Finding the biaxial strain in the (001) plane that gives SrIr2 (cubic Laves) a desired density

Suppose we need the density of SrIr2 (cubic Laves) to be 14.03 g/cm³, within 0.03 g/cm³. Calculations with PET-MAD-S 1.6 in UPET 0.3.1 tell us which biaxial strain in the (001) plane achieves this. Calculations are available only at the following settings: -3, -1.5, 0, +1.5 and +3 %.

A first calculation at 0 % yields 13.69 g/cm³. The value so far is too low. Since stretching a crystal usually lowers its density, the next setting to try is -3 %, which gives 14.02 g/cm³. That is close enough to the target of 14.03 g/cm³, and the search stops.